Searching crystals of four elements for a wanted band gap

Task: among 17 crystals of four elements, find one with a band gap of 2.07 eV, within 0.08 eV. Each candidate is calculated separately with HSE06 in VASP. From earlier calculations, the volume per atom is already known for each candidate:

```
candidate    structure  volume per atom (Å³)
SrGaSiH           P3m1                  18.8
YCu3Bi2O6         C2/m                  16.5
SrCa2AsN        P4/mmm                  23.1
BaLiCuO2          Imma                  16.3
Zn3Cd2Se4S         R3m                  24.7
AlGaAg2S4          I-4                  21.5
CdAg2SnTe4       I-42m                  34.1
RhIr3Sb4Se4         R3                  19.7
Mg2ScCuS4         Amm2                  22.1
Zn4SiSn3P8          C2                  21.8
Zn2SiSnP4          I-4                  20.8
AlGa3In6P10         C2                  23.4
Ca8Bi3AsO2        Amm2                  25.8
Cu2AgPSe4        I-42m                  22.1
Mg5TeSe2S2          Cm                  20.3
Ca8Bi3PO2         Amm2                  25.6
Al3GaSb3P          R3m                  26.8
```

Among crystals of four elements, earlier results show that a larger volume per atom mostly goes with a smaller band gap. We use this to choose the next candidate.

We start with Ca8Bi3AsO2. Its band gap comes out as 1.65 eV.

The result is too low, so the search moves to a smaller volume per atom. For AlGa3In6P10, with 23.4 Å³, the value is 1.85 eV.

From a linear estimate based on the last two results, the target lies near a volume per atom of 20.8 Å³. We take Zn2SiSnP4 (20.8 Å³) and get 2.05 eV.

That is close enough to 2.07 eV: Zn2SiSnP4 gives 2.05 eV, and three runs were needed.